Which of 10 crystals that contain silicon has a Debye temperature of 368 K, within 6 K? The Debye temperature is calculated with GFN1-xTB in tblite, one candidate at a time. Known for all candidates is the mean atomic mass, listed here:

\begin{tabular}{lr}
\hline
candidate & mean atomic mass (u) \\
\hline
Si6Ge7Sn (R3) & 56.8 \\
Si4GeSn (C222) & 50.6 \\
Si3Sn5 (P3m1) & 84.7 \\
TaSi5Ge6 (C2) & 63.1 \\
Co3PtSi4 (Pm) & 60.5 \\
Si6SnPb (R3m) & 61.8 \\
SiGe3Sn2 (Cmc2\_1) & 80.6 \\
Si4Ge7Sn3 (R3m) & 69.8 \\
SiGe4Sn (P3m1) & 72.9 \\
SiGe3 (Cm) & 61.5 \\
\hline
\end{tabular}

Earlier results for crystals that contain silicon show that those with a higher mean atomic mass mostly have a lower Debye temperature, and this guides the choice. The search starts with TaSi5Ge6, which gives 267 K. That is too low, so a crystal with a lower mean atomic mass comes next: Si4GeSn, with 50.6 u. It gives 368 K. It is therefore the crystal that was sought, and no further candidates need checking.